# Locating the strain along [010] under uniaxial stress at which Al5P4N (Imm2) attains a required uniaxial stress

We sought the strain along [010] under uniaxial stress at which the uniaxial stress of Al5P4N (Imm2) reaches 1.7 GPa, within 0.2 GPa, using PET-OMAD-S calculations in UPET 0.3.1. Runs are available at -1.6, -0.8, +0.8 and +1.6 % and at no other settings.

Starting at -1.6 %, we obtain -2.3 GPa. The current value is too low. As more stretching needs more tensile stress, the appropriate next setting is -0.8 %, and this yields -1.1 GPa. A linear estimate based on the last two points places the target near +1.07 %. We therefore ran at +0.8 %, the closest setting available, and obtained 1.1 GPa. The last two values, joined by a straight line, point to about +1.24 %. Since +1.6 % is the closest available setting, it was used next and gives 1.6 GPa. With the target of 1.7 GPa now matched within the tolerance, the search ends after four runs.